**Search over biaxial strain in the (0001) plane for a target mean nearest-neighbour distance in ZnS (wurtzite)**

For ZnS (wurtzite), the goal is a mean nearest-neighbour distance of 2.3441 Å within 0.0020 Å, and the biaxial strain in the (0001) plane that gives it is sought through MACE-MPA-0 calculations in MACE. Only the settings -2.4, -1.2, 0, +1.2 and +2.4 % were available for the runs.

With the setting at 0 %, the first result is 2.3607 Å.

So far the result is too high, and because stretching a crystal usually moves its atoms apart, the search moves to -2.4 %. There the calculation gives 2.3303 Å.

A straight line through the last two runs reaches the target at about -1.3 %. The nearest available setting is -1.2 %, which gives 2.3449 Å.

Here the target of 2.3441 Å is met within the tolerance, after three runs in total.